**Screening crystals of space group P6_3/mmc that contain oxygen for one particular minimum direct gap**

Among 12 crystals of space group P6_3/mmc that contain oxygen, we look for a minimum direct gap of 1.12 eV, within 0.10 eV. Calculations with r2SCAN in VASP 6.6.1 handle one candidate at a time. The atomic positions and cells come from an earlier relaxation with PBE.

We already know the mean atomic mass of all candidates. Here it is:

| candidate | mean atomic mass (u) |
|---|---|
| InAuO2 | 86 |
| LiBiO2 | 62 |
| AlCuO2 | 31 |
| Sc2Zn2O5 | 33 |
| Na2CO3 | 18 |
| InAgO2 | 64 |
| InCuO2 | 53 |
| CuScO2 | 35 |
| NaLiO | 15 |
| GaCuO2 | 41 |
| LuYO3 | 62 |
| Zn2In2O5 | 49 |

Past calculations on crystals of space group P6_3/mmc that contain oxygen point to a trend. A higher mean atomic mass mostly comes with a smaller minimum direct gap. This guides the choice of candidates.

1. The first calculation is for InCuO2. It yields 0.98 eV.
2. This is below the target. A candidate with a lower mean atomic mass should help, and Zn2In2O5 has one, at 49 u. Its result is 1.16 eV.

Zn2In2O5 meets the target with 1.16 eV. That took two runs.